**Selecting from point defects in crystals that contain nitrogen by change in volume per atom**

Which of 9 point defects in crystals that contain nitrogen has a change in volume per atom of 5.33 %, within 0.40 %? We calculate the change in volume per atom one candidate at a time with PBEsol in VASP 6.6.1.

For each candidate, the distance to the site's neighbours is known from earlier calculations and appears below.

| candidate | crystal structure | defect | mean distance to neighbours (Å) |
|---|---|---|---|
| CuCSN | R3m | 25% Co | 1.8382 |
| Mg3MoN4 | Pmn2_1 | Ag-doped, cell of 32 atoms | 2.2314 |
| YSc2N3 | Fmmm | 25% Zr, −2.25% biaxial strain in the (110) plane | 2.2658 |
| ScAlGaN3 | I4mm | 16.7% S, −2% biaxial strain in the (001) plane | 2.4569 |
| ZrHfN2 | P-3m1 | V-doped, cell of 32 atoms | 2.2051 |
| GaInN2 | R3m | 12.5% S | 2.3686 |
| HfTi2CN2 | I4/mmm | Se-doped, cell of 30 atoms | 2.4420 |
| ZrHfTiN3 | P3m1 | Bi-doped, cell of 24 atoms | 2.3408 |
| Ti2CrCN2 | P-3m1 | S-doped, cell of 24 atoms | 2.3086 |

Among point defects in crystals that contain nitrogen, a larger distance to the site's neighbours has mostly gone with a larger change in volume per atom in earlier results, which helps us decide what to try.

First up is ScAlGaN3 with 16.7% S. Its change in volume per atom is 18.53 %.

Too high. We move to V-doped ZrHfN2, whose distance to the site's neighbours is smaller at 2.2051 Å, and get -1.43 %.

Linear estimate from the last two results: a distance to the site's neighbours of about 2.2904 Å. The nearest remaining candidate is S-doped Ti2CrCN2, with 2.3086 Å, and it gives 3.61 %.

Drawing a straight line through the two latest results suggests a distance to the site's neighbours of about 2.3439 Å. The closest remaining candidate is Bi-doped ZrHfTiN3 (2.3408 Å), which gives 5.44 %.

That meets the target of 5.33 %, and this crystal is the one we were after.